Finding the strain along [010] under uniaxial stress that gives NbWO4 (Cmmm) its wanted volume per atom

For NbWO4 (Cmmm), we search for the strain along [010] under uniaxial stress that brings the volume per atom to 11.083 Å³, within 0.005 Å³. Each run uses LDA in SIESTA 5.4.2. The available runs use -1.5, -1, -0.5 and 0 %, and nothing lies in between.

At 0 %, the first calculation yields 11.117 Å³. The current result is too high. Since stretching a crystal usually gives it more volume, the next run moves to −0.5 %, which gives 11.083 Å³. That is close enough to the target of 11.083 Å³, and the search ends here.